For Sc2InN3 (P-3m1), the static permittivity is to be brought to 45.68, within 0.30, by varying the pressure. Calculations with PBE in VASP supply the values. No setting other than 0, 1.5, 3 and 4.5 GPa is available for a run.

Starting at 0 GPa, the calculation returns 49.92.

A value too high at the extreme setting leaves settings on one side only. Of these, 3 GPa comes next. Its result is 45.80.

With the target at 45.68, the result falls within the tolerance. The search therefore stops.